## Matching a target mean nearest-neighbour distance within crystals of space group P-6m2 that contain chlorine

The question here is which of 9 crystals of space group P-6m2 that contain chlorine has a mean nearest-neighbour distance of 2.6193 Å, within 0.0300 Å. We calculate the mean nearest-neighbour distance for one candidate at a time with PBE in GPAW 26.7.0.

The table below gives the mean atomic mass of each candidate, which is known beforehand.

| candidate | mean atomic mass (u) |
|---|---|
| KGeAsCl2 | 52 |
| Cs3ICl2 | 99 |
| CsBa2PCl2 | 85 |
| ScV2N2Cl | 35 |
| KSnAsCl2 | 61 |
| CsSr2AsCl2 | 76 |
| Cs4SnPCl3 | 88 |
| NaSr2AsCl2 | 57 |
| Ag3BrCl2 | 79 |

In earlier results for crystals of space group P-6m2 that contain chlorine, the crystals with a larger mean nearest-neighbour distance were mostly the ones with a higher mean atomic mass, so we use the mean atomic mass to guide the search.

Our first calculation is for CsBa2PCl2. The result is 3.3341 Å.

That is too high, so we pick a crystal with a lower mean atomic mass next: KGeAsCl2, whose mean atomic mass is 52 u. It gives 2.6918 Å.

That is too high. The next candidate, ScV2N2Cl, has a lower mean atomic mass (35 u) and gives 2.0878 Å.

We stopped here without a match. Going by the results so far and the rule we searched with, the crystal we want should have a mean atomic mass between 35 u and 52 u, but none of the untried candidates falls in that range. The closest we got was KGeAsCl2, at 2.6918 Å.